### A search for a wanted effective hole mass among crystals of four elements

The task is to find, among 12 crystals of four elements, a crystal with an effective hole mass of 0.85 mₑ. The tolerance is 0.06 mₑ. The calculations use LAK in VASP, one candidate at a time.

Earlier calculations give the minimum direct gap of each candidate. The table lists them.

```
candidate   structure  minimum direct gap (eV)
LiTaCu2Se4      P-42m                      2.1
KScTeS            R3m                      1.8
Al2In3BN6        P3m1                      1.2
ZrTiPb2O6        Imm2                      3.3
Ga2InB2As5      I-4m2                      0.6
Hf2TiSiO8       I-4m2                      4.2
Al3GaSbAs3       Ima2                      1.0
MgHfAl2O6      P4/mmm                      3.7
GaInAsP         P-4m2                      1.0
AlGaIn2N4          Cm                      1.4
KTeCN            Pbcm                      3.3
WPb2TeO8          I-4                      3.3
```

For crystals of four elements, earlier results link minimum direct gap and effective hole mass. When the minimum direct gap is larger, the effective hole mass is mostly larger as well. This guides the search. Al2In3BN6 is the first candidate. It gives an effective hole mass of 0.49 mₑ. The value is too low. We therefore choose a crystal with a larger minimum direct gap. That crystal is AlGaIn2N4, with 1.4 eV. It gives 0.39 mₑ. Against the rule of thumb, AlGaIn2N4 moved the value away from the target. The minimum direct gap is therefore not the only thing that matters. The search proceeds. Since the result is too low, the next candidate has a larger minimum direct gap. It is LiTaCu2Se4, whose minimum direct gap is 2.1 eV. The calculation gives 0.89 mₑ. This value is close enough to 0.85 mₑ. The search is complete after three runs.